### Selection of a crystal with a target mean nearest-neighbour distance from crystals of four elements

A mean nearest-neighbour distance of 2.729 Å, within 0.020 Å, is the target of this search among 12 crystals of four elements. For each candidate, the mean nearest-neighbour distance is obtained from a separate PBE+D3(BJ) calculation in the unnamed plane-wave code.

Before the search, the mean atomic mass of each candidate is already available, as shown in the following table.

<table>
<tr><th>candidate</th><th>structure</th><th>mean atomic mass (u)</th></tr>
<tr><td>Mo3TeSeS4</td><td>Cm</td><td>69.2</td></tr>
<tr><td>TiSnSe3S</td><td>Pm</td><td>72.6</td></tr>
<tr><td>V2W2SeS7</td><td>Pm</td><td>64.4</td></tr>
<tr><td>W2MoSeS5</td><td>Cm</td><td>78.1</td></tr>
<tr><td>LaBiI2O2</td><td>P4mm</td><td>105.6</td></tr>
<tr><td>Zn6P3Br2Cl</td><td>P31m</td><td>56.7</td></tr>
<tr><td>Nb3WSe2S6</td><td>P3m1</td><td>67.7</td></tr>
<tr><td>ScTaSb2Cl2</td><td>P2/m</td><td>90.1</td></tr>
<tr><td>TaBiSe2O2</td><td>P3m1</td><td>96.6</td></tr>
<tr><td>Sn2TeSe2S</td><td>P3m1</td><td>92.5</td></tr>
<tr><td>Bi2Sb2Te5S</td><td>Pm</td><td>133.2</td></tr>
<tr><td>TaReTeS3</td><td>P3m1</td><td>98.5</td></tr>
</table>

Earlier results for crystals of four elements show that those with a higher mean atomic mass mostly have a larger mean nearest-neighbour distance. This is used to guide the choice of candidates.

For Bi2Sb2Te5S, the first candidate, the calculated mean nearest-neighbour distance is 2.944 Å.

A lower mean atomic mass is sought in the next candidate because the last result lies above the target. This leads to TaReTeS3, with 98.5 u, which gives 2.479 Å.

A higher mean atomic mass is sought in the next candidate because the last result lies below the target. This leads to LaBiI2O2, with 105.6 u, which gives 2.720 Å.

This is within the tolerance around the target of 2.729 Å, so this crystal is the one sought. The search is ended after three runs.